Controlling the density of Si2Ge3Pb (Cm) with the biaxial strain in the (100) plane: a worked exercise

Problem: at which biaxial strain in the (100) plane does the density of Si2Ge3Pb (Cm) reach 5.252 g/cm³, within 0.007 g/cm³? We answer this with calculations using PBE in CP2K. Only the settings 0, +0.75, +1.5 and +2.25 % are available for the calculations.

We begin at +2.25 %. The result is 5.118 g/cm³.
Physics helps here: stretching a crystal usually lowers its density. The current value is too low. So we move to +0.75 %. Its result is 5.208 g/cm³.
A linear estimate from the last two runs gives about +0.02 %. The nearest setting we can use is 0 %. There the value is 5.254 g/cm³.
This lies within the tolerance, so we are done.